# A survey of crystals that contain arsenic for a chosen effective electron mass

Calculations with CP2K at the PBE+D3(BJ) level are applied to 16 crystals that contain arsenic, one at a time, to find a crystal whose effective electron mass is 0.121 mₑ within 0.020 mₑ.

As a starting point, the band gap of every candidate is available from earlier calculations, and these values are given in the following table.

| candidate | band gap (eV) |
|---|---|
| Al4Sb3As (Amm2) | 0.5 |
| Al2AsP (R3m) | 1.4 |
| AlAsO4 (P3_221) | 3.8 |
| AlGa2As3 (C222_1) | 0.9 |
| Al5Sb3As2 (I-4m2) | 0.9 |
| GaAlAs2 (R3m) | 0.8 |
| CsAsH2O4 (P2_1) | 3.8 |
| AlGa2As3 (C222) | 0.8 |
| Al4AsP3 (Amm2) | 1.4 |
| CaZnAsI (Pmm2) | 1.1 |
| GaAs (zinc blende) | 0.3 |
| Al2In2SbAs2P (Pmm2) | 0.5 |
| SiAsCl (Ima2) | 0.9 |
| LiAsO2 (R-3m) | 1.1 |
| Ga2AsP (P3m1) | 0.8 |
| Al4AsP3 (R3m) | 1.3 |

The choice of candidates was guided by earlier results for crystals that contain arsenic, in which a larger band gap is mostly accompanied by a larger effective electron mass. The first calculation, for Al4AsP3 (Amm2), returns 0.313 mₑ. Too high a result leads next to Al4Sb3As, whose band gap of 0.5 eV is smaller, and the calculation gives 0.119 mₑ. This crystal is therefore the one that was sought, and the search ended there.